To find which of 10 indium-doped crystals reaches a change in volume per atom of 1.7 % (within 0.1 %), I ran PET-MAD-S 1.6 in UPET on one candidate after another. For each candidate, the distance to the site's neighbours is known from earlier calculations and is shown below.

```json
[
  {"candidate": "ZnAl2O4", "crystal structure": "spinel", "defect": "In-doped, cell of 28 atoms", "mean distance to neighbours (Å)": 2.120},
  {"candidate": "PtRhO4", "crystal structure": "Cmmm", "defect": "In-doped, cell of 24 atoms", "mean distance to neighbours (Å)": 2.078},
  {"candidate": "SrAuSi3", "crystal structure": "I4mm", "defect": "In-doped, cell of 25 atoms", "mean distance to neighbours (Å)": 2.694},
  {"candidate": "Sr2Cu3O5", "crystal structure": "Cmmm", "defect": "In-doped, cell of 40 atoms", "mean distance to neighbours (Å)": 2.071},
  {"candidate": "Ni3Pb2S2", "crystal structure": "R-3m", "defect": "In-doped, cell of 28 atoms", "mean distance to neighbours (Å)": 2.826},
  {"candidate": "AlGa3O6", "crystal structure": "R3", "defect": "In-doped, cell of 40 atoms", "mean distance to neighbours (Å)": 2.123},
  {"candidate": "Au", "crystal structure": "bcc", "defect": "In-doped, cell of 32 atoms", "mean distance to neighbours (Å)": 2.856},
  {"candidate": "Cr3Si", "crystal structure": "Pm-3n", "defect": "In-doped, cell of 32 atoms", "mean distance to neighbours (Å)": 2.614},
  {"candidate": "CdSnP2", "crystal structure": "R3m", "defect": "In-doped, cell of 28 atoms", "mean distance to neighbours (Å)": 2.548},
  {"candidate": "GaP", "crystal structure": "wurtzite", "defect": "In-doped, cell of 36 atoms", "mean distance to neighbours (Å)": 2.504}
]
```

Earlier results for indium-doped crystals suggest that the change in volume per atom is mostly smaller when the distance to the site's neighbours is larger. That guided my choice.

1. First I calculated In-doped CdSnP2 and got 0.4 %.
2. That is too low. The next candidate has a smaller distance to the site's neighbours. It is In-doped AlGa3O6, at 2.123 Å, and it gives 3.0 %.
3. With the value too high, the next candidate is In-doped GaP, with a larger distance to the site's neighbours (2.504 Å). It yields 1.4 %.

After three runs, I have to stop here without a match. Going by the results so far and the rule I used to choose candidates, the crystal I'm after should have a distance to the site's neighbours between 2.123 Å and 2.504 Å, but none of the candidates I haven't tried yet falls in that range. The closest I got was 1.4 % for In-doped GaP.